Which of 8 crystals of space group Imm2 has an effective electron mass of 3.3 mₑ, within 0.1 mₑ? The effective electron mass is calculated for one candidate at a time, with PBEsol in VASP. For each candidate, the minimum direct gap has already been calculated. These values are collected in the following table.

```
candidate   minimum direct gap (eV)
BaSc2TiO6                     2.953
Mg2Zn2CdO5                    0.844
Li2GeSe3                      0.664
SrTi2PbO6                     2.156
GaB2Sb2As                     1.108
Mg2Cd3SeS4                    0.811
TiSiGeSnO8                    1.915
CaMgTi2O6                     2.381
```

The choice is guided by earlier results for crystals of space group Imm2, which show that those with a larger minimum direct gap mostly have a larger effective electron mass.

Starting with TiSiGeSnO8, the effective electron mass is found to be 1.4 mₑ. Since the value lies below the target, BaSc2TiO6 follows, with its larger minimum direct gap of 2.953 eV. It yields 3.3 mₑ. With this value the target of 3.3 mₑ is met within the tolerance, and this crystal is taken as the one sought.